A survey of films that contain tin for a target surface energy

Calculations with MACE, using MACE-MPA-0, are performed candidate by candidate in order to find which of 12 films that contain tin has a surface energy of 1.61 J/m², within 0.05 J/m².

Earlier calculations give the mean nearest-neighbour distance of each candidate, as listed in the table below.

```
candidate,crystal structure,film,mean nearest-neighbour distance (Å)
HfSnO4(010),Cmmm,3.4 Å,2.05
SnPb2Se3(100),I4/mmm,6.4 Å,2.97
Si2GeSnC2(11-20),P3m1,7.0 Å,1.99
SrSnO3(001),Pnma,11.4 Å,2.15
SrSnP(100),P4/nmm,10.8 Å,2.65
TiSnS4(110),Imma,5.1 Å,2.35
GeSn(100),C2/m,8.1 Å,2.70
ZnSn2O5(001),Cmcm,10.4 Å,2.00
SnP(11-20),P-3m1,6.2 Å,2.40
MgSnO2(010),P2_1/m,7.1 Å,2.04
Si3SnC4(11-20),P3m1,8.0 Å,1.88
ZrSnTe(100),P4/nmm,4.1 Å,2.92
```

Earlier results for films that contain tin show that those with a larger mean nearest-neighbour distance mostly have a lower surface energy, and this guides the choice of candidate.

Starting with SnPb2Se3(100), one obtains a surface energy of 0.41 J/m².

Being too low, the result points towards a smaller mean nearest-neighbour distance. The choice falls on HfSnO4(010) (2.05 Å), which gives 1.60 J/m².

The result agrees with the target of 1.61 J/m² to within the tolerance, so this crystal is the one required.